# Tuning the electronic permittivity of MoS2 (P6_3/mmc) through the biaxial strain in the (0001) plane

Calculations with r2SCAN+D3(BJ)-ATM in the unnamed plane-wave code are used to find the biaxial strain in the (0001) plane at which the electronic permittivity of MoS2 (P6_3/mmc) comes to 11.808, within 0.030. The available runs cover 0, +0.75, +1.5 and +2.25 % and nothing in between.

The search opens at 0 %, where the result is 11.636. The search began at one boundary of the settings, where the value proved too low. Moving to the only side left, it tries +0.75 % and finds 11.793. The run at +0.75 % gives 11.793, close enough to 11.808, and the search ends after two runs.